### Searching bismuth-doped crystals for a chosen change in volume per atom

This search goes through 10 bismuth-doped crystals to find one whose change in volume per atom is 2.486 %, within 0.100 %. Candidates are run one at a time with r2SCAN in VASP.

Earlier calculations give the distance to the site's neighbours of each candidate, listed in the table below.

```json
[
  {"candidate": "TiO2", "crystal structure": "Pbcn", "defect": "Bi-doped, cell of 24 atoms", "mean distance to neighbours (Å)": 2.184},
  {"candidate": "Ga4CdSb4Se", "crystal structure": "R3m", "defect": "Bi-doped, cell of 40 atoms", "mean distance to neighbours (Å)": 2.760},
  {"candidate": "Ta2NbN3", "crystal structure": "P-62m", "defect": "Bi-doped, cell of 36 atoms", "mean distance to neighbours (Å)": 2.380},
  {"candidate": "TiTaCN", "crystal structure": "R3m", "defect": "Bi-doped, cell of 28 atoms", "mean distance to neighbours (Å)": 2.359},
  {"candidate": "K2SnAs2", "crystal structure": "Ibam", "defect": "Bi-doped, cell of 30 atoms", "mean distance to neighbours (Å)": 2.801},
  {"candidate": "ZrC", "crystal structure": "rock salt", "defect": "Bi-doped, cell of 32 atoms", "mean distance to neighbours (Å)": 2.470},
  {"candidate": "GeSnO4", "crystal structure": "P-42_1m", "defect": "Bi-doped, cell of 24 atoms", "mean distance to neighbours (Å)": 2.167},
  {"candidate": "Si5Ge2C3", "crystal structure": "Cm", "defect": "Bi-doped, cell of 30 atoms", "mean distance to neighbours (Å)": 2.385},
  {"candidate": "Si7Sn", "crystal structure": "Amm2", "defect": "Bi-doped, cell of 32 atoms", "mean distance to neighbours (Å)": 2.629},
  {"candidate": "SnSiO4", "crystal structure": "P2_1", "defect": "Bi-doped, cell of 24 atoms", "mean distance to neighbours (Å)": 2.209}
]
```

To choose the next candidate, the workflow relies on earlier results for bismuth-doped crystals: in these, a larger distance to the site's neighbours mostly comes with a smaller change in volume per atom. First up is Bi-doped TiTaCN, with a result of 3.710 %. Too high, so we choose a larger distance to the site's neighbours. The next candidate is Bi-doped Si7Sn (2.629 Å), which gives 0.316 %. From a straight line through the last two points, the target should lie near a distance to the site's neighbours of 2.456 Å. Among the remaining candidates, Bi-doped ZrC (2.470 Å) is closest, and it yields 1.784 %. The linear estimate from the last two results is a distance to the site's neighbours of about 2.394 Å. We take Bi-doped Si5Ge2C3, the nearest candidate left with 2.385 Å, and obtain 2.519 %. This is the crystal the search was looking for.